# Adjustment of pressure to reach the required volume per atom of ZrO2 (fluorite)

Target: a volume per atom of 10.97 Å³ for ZrO2 (fluorite), tolerance 0.01 Å³. Variable: pressure. Calculations: PBE in the unnamed plane-wave code. The accessible settings are limited to 0, 2, 4 and 6 GPa.

The first run, at 6 GPa, gives 10.89 Å³. Pressure lowers the volume per atom. With the value too low, this points to 4 GPa as the next setting. Result: 10.98 Å³. This satisfies the tolerance, so no further runs are needed. Total: two runs. Interpolation between the runs puts exactly 10.97 Å³ at about 4.22 GPa.